Among 10 crystals of space group Imma that contain oxygen, a crystal is sought whose lattice parameter b equals 8.1656 Å, within 0.0800 Å. Each candidate is calculated in turn with r2SCAN+rVV10 in the unnamed code. Known values of the mean atomic mass for all candidates appear in the table below.

\begin{tabular}{lr}
\hline
candidate & mean atomic mass (u) \\
\hline
LiWBiO6 & 55 \\
PbZrO3 & 69 \\
Al3O4 & 21 \\
LaLuZr2O7 & 55 \\
ScZnAlO4 & 29 \\
MgAlGaO4 & 26 \\
BaHfTi2O7 & 48 \\
ZnAlGaO4 & 32 \\
MgZrO3 & 33 \\
LiMoBiO6 & 45 \\
\hline
\end{tabular}

Among crystals of space group Imma that contain oxygen, a higher mean atomic mass has mostly gone with a larger lattice parameter b in earlier results. The choice of candidate follows this.

First in line is LiMoBiO6. Its calculated lattice parameter b is 7.3737 Å. The value is below the target. Moving to a higher mean atomic mass, the search turns to LiWBiO6 (55 u), which gives 7.3845 Å. Too low a result leads to PbZrO3, a candidate with a higher mean atomic mass (69 u). The calculation gives 8.1698 Å. This crystal is therefore the one sought, and the search ends.